The aim is to locate the thickness of a film with (001) faces for which the electron affinity of TiO2 (Pnma) comes to 4.111 eV within 0.010 eV, using PBE in CP2K 2026.2. The crystal structures were relaxed beforehand with PBEsol. We can run the calculation at 4.5, 9, 13.5 and 18 Å and at no other setting.

The first run, at 13.5 Å, gives 3.906 eV. That is lower than wanted. To find out in which direction to move, a second run was done at 18 Å, with the result 3.887 eV. Since the value moved away from the target, 9 Å on the opposite side comes next and gives 3.925 eV. Continuing in the same direction to 4.5 Å, since the previous step did not go far enough, gives 4.117 eV. The result is within the tolerance, which ends the search after four runs.